# A search over crystals that contain erbium for a chosen value of formation energy

Which of 11 crystals that contain erbium has a formation energy of -2.94 eV/atom, to within 0.10 eV/atom? We calculate the formation energy with PBE+U in VASP, one candidate at a time. For each candidate, the table lists the volume per atom from earlier calculations.

```
candidate     structure  volume per atom (Å³)
ErMn2F8           I-42m                  12.8
GdEr3SeS5        P2_1/m                  23.6
Gd2ErRh13C2      P6/mmm                  15.8
Er2Mn2O7          Fd-3m                  11.2
Er2CoO4            Cmce                  12.3
CaErMn2O5        Pmc2_1                  13.2
Sr2Er2Cr4O11       Cmmm                  12.2
EuEr2S4            Pnma                  24.1
EuEr4Fe2B7         Cmmm                  15.5
Ba2ErVO6          Fm-3m                  14.3
ErVO4          I4_1/amd                  13.5
```

For crystals that contain erbium, earlier results suggest that volume per atom and formation energy mostly rise together. A candidate with a larger volume per atom is therefore likely to have a higher formation energy, and we choose accordingly.

1. We begin with EuEr2S4, for which the calculation gives -2.41 eV/atom.
2. Since we are above the target, we choose a crystal with a smaller volume per atom. GdEr3SeS5, at 23.6 Å³, gives -2.33 eV/atom.
3. The result for GdEr3SeS5 moved away from the target, against the rule of thumb, so the volume per atom is not all that counts. We continue the search. Since we are above the target, we choose a crystal with a smaller volume per atom. Gd2ErRh13C2, at 15.8 Å³, gives -0.27 eV/atom.
4. For Gd2ErRh13C2, the result went the wrong way despite the rule of thumb. Clearly the volume per atom does not decide everything, and the search goes on. Since we are above the target, we choose a crystal with a smaller volume per atom. Er2Mn2O7, at 11.2 Å³, gives -2.92 eV/atom.

The search is finished, since this crystal comes close enough to -2.94 eV/atom. It took four runs.